The volume per atom of crystals of space group P4/mmm: looking for a target value

The target is a volume per atom of 25.25 Å³, within 0.60 Å³, among 14 crystals of space group P4/mmm. Calculations with PBE in GPAW 26.7.0 were done for one candidate at a time. The following table lists the known mean atomic mass of each candidate.

| candidate | mean atomic mass (u) |
|---|---|
| ScPbSe2 | 102.5 |
| TaCo2Ir | 122.8 |
| Co3Pt2Mo5 | 104.7 |
| Ce3HfO8 | 60.6 |
| TaBrO2 | 73.2 |
| SrFeCO2 | 37.5 |
| La2ScAlO6 | 44.6 |
| La2MgCu | 91.4 |
| HfTiN2 | 63.6 |
| In3Cu | 102.0 |
| NiRh | 80.8 |
| Zn2Fe3Ni5 | 59.2 |
| TiAlRu2 | 69.2 |
| BiCl2F | 74.7 |

Earlier results for crystals of space group P4/mmm show that those with a higher mean atomic mass mostly have a larger volume per atom, and this was used to guide the choice of candidates.

The calculation for Ce3HfO8, the first candidate, gives 12.95 Å³. The value is below the target, so the next candidate has a higher mean atomic mass. This is ScPbSe2 (102.5 u), which gives 25.50 Å³. This is close enough to 25.25 Å³ to meet the tolerance, so this crystal is the one that was wanted.